# Finding the pressure that gives Ni4B3 (Pnma) a chosen lattice parameter a

We want the lattice parameter a of Ni4B3 (Pnma) to come to 11.725 Å, give or take 0.006 Å, by changing the pressure. Each run is a calculation with PBEsol in VASP. Only the following settings are available for runs: 0, 3, 6 and 9 GPa.

At 3 GPa, the starting point, the result is 11.768 Å. Here pressure usually shortens the lattice parameters. With the value so far too high, that places the next run at 9 GPa, and the result there is 11.690 Å. From a straight line through the last two points we estimate 6.3 GPa. The closest setting available is 6 GPa, giving 11.728 Å. Since this is within the tolerance, the search is finished after three runs.